Among 9 crystals that contain yttrium, one with an elastic constant C33 of 100 GPa (tolerance 20 GPa) is sought. Candidates are calculated one after the other with PET-MAD-S 1.6 in UPET.

The table below gives the mean nearest-neighbour distance of the candidates, as obtained in earlier calculations.

```
candidate	mean nearest-neighbour distance (Å)
Y2ScAlN4 (R3m)	2.28
YIn4N5 (R-3m)	2.34
YAl4N5 (R-3m)	2.09
YGaN2 (P4/mmm)	2.32
YGa4N5 (R-3m)	2.17
Y2In5N7 (R-3m)	2.35
BaYSe2F (P4/mmm)	2.70
BaYMg4 (P-6m2)	3.28
YAlN2 (P-4m2)	2.03
```

Earlier results for crystals that contain yttrium show that those with a larger mean nearest-neighbour distance mostly have a lower elastic constant C33. This guides the choice of the next candidate.

1. For Y2ScAlN4, the first crystal calculated, the result is 387 GPa.
2. The result lies above the target. We therefore move to a larger mean nearest-neighbour distance and calculate BaYSe2F (2.70 Å), which yields 153 GPa.
3. This is too high, so a crystal with a larger mean nearest-neighbour distance is next: BaYMg4, whose mean nearest-neighbour distance is 3.28 Å. It gives 49 GPa.

According to the search rule and the results of the three runs made so far, the wanted mean nearest-neighbour distance lies between 2.70 Å and 3.28 Å. None of the crystals not yet tried lies in that range. The search therefore ends without a match, the closest result being that of BaYMg4 at 49 GPa.